### Which of the crystals that contain nitrogen has the wanted mean nearest-neighbour distance

Among 14 crystals that contain nitrogen, we search for a mean nearest-neighbour distance of 1.75 Å, with a tolerance of 0.02 Å. The mean nearest-neighbour distance is calculated for one candidate after another, with PET-OMAD-S+D3(BJ) in UPET 0.3.1.

The mean atomic mass of each candidate is already known. It is listed below.

| candidate | mean atomic mass (u) |
|---|---|
| YSc2N3 (I4/mmm) | 36.8 |
| Sc2Al3GaN6 (Amm2) | 27.1 |
| Sc2AlGaInN5 (Cm) | 37.1 |
| YIn2N3 (Immm) | 60.1 |
| YAlIn2N4 (R-3m) | 50.2 |
| Al2Ga3InN6 (P3m1) | 38.5 |
| YGa2InN4 (R3m) | 49.9 |
| AlBAsN (P-6m2) | 31.7 |
| AlGa6InN8 (Pm) | 42.0 |
| AlN (wurtzite) | 20.5 |
| YSc2InN4 (P4mm) | 43.7 |
| H3C4N (P-1) | 8.1 |
| Si3N4 (I-43d) | 20.0 |
| Sc3Ga2N5 (C2/m) | 34.4 |

For crystals that contain nitrogen, earlier results show that the mean atomic mass and the mean nearest-neighbour distance mostly rise together. So a higher mean atomic mass points to a larger mean nearest-neighbour distance. I chose candidates with this in mind.

Our first candidate is YIn2N3, with a calculated mean nearest-neighbour distance of 2.31 Å.

This is too high. So we pick a crystal with a lower mean atomic mass: AlBAsN, with 31.7 u. It gives 1.87 Å.

The last two results give a linear estimate of about 24.0 u for the mean atomic mass. Among those left, Sc2Al3GaN6 is nearest, at 27.1 u. It gives 2.01 Å.

Sc2Al3GaN6 did not behave as expected. Its result is further from the target. This shows that mean atomic mass is not the only factor. We keep searching. Since the result is too high, we look for a lower mean atomic mass. Si3N4 has 20.0 u. Its result is 1.74 Å.

This is within the tolerance. So this crystal is the one, found after four runs.